### Selection by minimum direct gap among crystals that contain cadmium

This entry records a search among 12 crystals that contain cadmium for one with a minimum direct gap of 2.490 eV, to within 0.050 eV. Candidates are calculated one after another using PBE0 in PySCF. The structures used here are those obtained from a relaxation with PBEsol. The mean atomic mass of each candidate, known beforehand, is given in the table below.

| candidate | mean atomic mass (u) |
|---|---|
| CdHgS2 (P-4m2) | 94.28 |
| Cd2TeSe (R3m) | 107.85 |
| Zn3CdS4 (Pm) | 54.60 |
| ZnCdTe2 (P-4m2) | 108.25 |
| CdPbS2 (P-4m2) | 95.93 |
| Zn2CdHgSe4 (P3m1) | 94.96 |
| CdHgS2 (Pmn2_1) | 94.28 |
| CdS (wurtzite) | 72.23 |
| In2CdSe4 (P-42m) | 93.99 |
| CdHgSnTe4 (I-4) | 134.59 |
| ZnCdTe2 (P3m1) | 108.25 |
| CdHg2Te3 (Imm2) | 149.40 |

Among crystals that contain cadmium, a higher mean atomic mass has in earlier results mostly gone with a smaller minimum direct gap, and the selection is made accordingly.

For CdHgS2 (Pmn2_1), the first candidate, the calculation gave 1.728 eV. As the value is too low, the search moved to a lower mean atomic mass, choosing CdS (72.23 u). The calculation gave 2.732 eV. Too high. Following the rule of thumb, In2CdSe4 was chosen next for its higher mean atomic mass of 93.99 u, and it gave 2.471 eV. This identifies the crystal in question, and no further candidates were examined.